Picking one of the crystals that contain zinc by its band gap

Among 11 crystals that contain zinc, which one comes to a band gap of 0.923 eV, within 0.090 eV? To find out, PBE+D4 calculations are run in CP2K, one crystal at a time. For every candidate the mean atomic mass is known in advance. It is given in the table below.

```
candidate,structure,mean atomic mass (u)
MgZnO2,R3m,30
ZnO,P4_2/mnm,41
ZnAu,R-3m,131
ZnCdTe2,P-4m2,108
Zn5HgTe4Se2,P3m1,100
MgZn2Se3,I-4m2,65
ZnHgS2,P-4m2,83
Mg3Zn2O5,C2/m,28
ZnHg3,Cu3Au type,167
ZnF2,rutile,34
KZnP,P6_3/mmc,45
```

Earlier results for crystals that contain zinc show that those with a higher mean atomic mass mostly have a smaller band gap. This guides the choice of the next candidate. The search begins with ZnHg3, whose band gap is 0.000 eV. That is below the target, so the next candidate has a lower mean atomic mass: ZnAu, at 131 u. It gives 0.000 eV. Since the value lies below the target, we take ZnHgS2, whose mean atomic mass is lower at 83 u. Its result is 0.516 eV. Through the last two results a straight line suggests a mean atomic mass near 45 u. KZnP, at 45 u, is the nearest of the remaining candidates and gives 0.946 eV. Since this lies within the tolerance, the search ends with this crystal.